We look for the biaxial strain in the (0001) plane that brings the mean nearest-neighbour distance of HfTiCrN3 (P3m1) to 2.1082 Å, within 0.0020 Å, calculating each setting with SevenNet-0 in SevenNet 0.13.0. The settings available for the runs are -2, -1, 0, +1 and +2 %, and no others.

We start at +2 % and get 2.1181 Å. The value so far is too high. Since stretching a crystal usually moves its atoms apart, we move to 0 %, which gives 2.0977 Å. A straight line through the last two runs reaches the target at about +1.0 %. The nearest available setting is +1 %, which gives 2.1069 Å. The result matches the target within the tolerance, so we stop here.